Looking for a target formation energy among crystals of space group Fm-3m

So we have 11 crystals of space group Fm-3m to pick from. Target formation energy: −1.7901 eV/atom, tolerance 0.0700 eV/atom. Calculations are PBE in SIESTA 5.4.2, one crystal at a time.

Each candidate has a known mean nearest-neighbour distance from earlier calculations. They are listed below.

\begin{tabular}{lr}
\hline
candidate & mean nearest-neighbour distance (Å) \\
\hline
Ba2ScNbS6 & 2.664 \\
Cs2AgSbCl6 & 2.929 \\
Ca2HfGeO6 & 2.095 \\
Ca2ZrTiO6 & 2.133 \\
K2NbBiO6 & 2.202 \\
NaAu3 & 2.899 \\
Ba2ScNbSe6 & 2.801 \\
ZrNbF6 & 2.081 \\
BaSrTi2O6 & 2.157 \\
Ba2ScNbO6 & 2.212 \\
Ba2ScTaO6 & 2.212 \\
\hline
\end{tabular}

For crystals of space group Fm-3m, a larger mean nearest-neighbour distance mostly goes with a higher formation energy. That is what earlier results show. So it guides our choice.

The first run is Ca2ZrTiO6, and it gives −3.2876 eV/atom. Below target. Next is Ba2ScNbS6, whose mean nearest-neighbour distance is larger, at 2.664 Å. We get −1.8074 eV/atom. That matches −1.7901 eV/atom. This is the one. It took two runs.